# Which of the crystals of space group P-6m2 that contain nitrogen reaches the target mean nearest-neighbour distance

The study searches 13 crystals of space group P-6m2 that contain nitrogen for one with a mean nearest-neighbour distance of 2.132 Å, within 0.020 Å. We compute the mean nearest-neighbour distance for one candidate after another, using PBE in GPAW.

The known mean atomic mass of all candidates appears in the table below.

```
candidate  mean atomic mass (u)
BeSiN2                    16.28
Nb4VC2N3                  48.86
TaV5N6                    43.31
TiMoN2                    42.96
Be2AlN2Cl                 18.08
W5MoN6                    91.60
Hf2WMoN4                  86.60
ZrIn2S2N2                 59.00
TaNbN2                    75.47
CdSiN2                    42.13
Ta2NbN3                   82.80
TaNb6N7                   59.75
Zr5HfN6                   59.89
```

Earlier work on crystals of space group P-6m2 that contain nitrogen shows the mean nearest-neighbour distance mostly rising together with the mean atomic mass, so candidates with a higher mean atomic mass are expected to have a larger mean nearest-neighbour distance.

The first candidate is W5MoN6, and its mean nearest-neighbour distance comes out as 2.185 Å. Too high. The next candidate, Ta2NbN3, has a lower mean atomic mass (82.80 u) and yields 2.233 Å. The rule of thumb fails for Ta2NbN3, whose result moves away from the target, showing that the mean atomic mass does not settle everything. The search proceeds. Since the value lies above the target, we choose a lower mean atomic mass and calculate TaNbN2 (75.47 u), which gives 2.232 Å. Since the value lies above the target, we choose a lower mean atomic mass and calculate Zr5HfN6 (59.89 u), which gives 2.288 Å. The result for Zr5HfN6 moves away from the target, against the rule of thumb, so the mean atomic mass is not all that counts. The search goes on. Since the value lies above the target, we choose a lower mean atomic mass and calculate CdSiN2 (42.13 u), which gives 2.141 Å. This crystal meets 2.132 Å, and the search concludes.